The biaxial strain in the (001) plane at which BaCaTi2O6 (P4/mmm) reaches a target density

This section describes how I searched for the biaxial strain in the (001) plane at which the density of BaCaTi2O6 (P4/mmm) equals 4.929 g/cm³ within 0.010 g/cm³, with calculations at the CHGNet 0.3.0+D3(BJ) level in the chgnet package. Only -1.5, 0, +1.5 and +3 % can be used as settings.

I started at 0 %, which gives 5.028 g/cm³. At this point the result was too high. It is known that stretching a crystal usually lowers its density, so the next run used +1.5 % and gave 4.933 g/cm³. The value is within the tolerance, so the search was complete after two runs.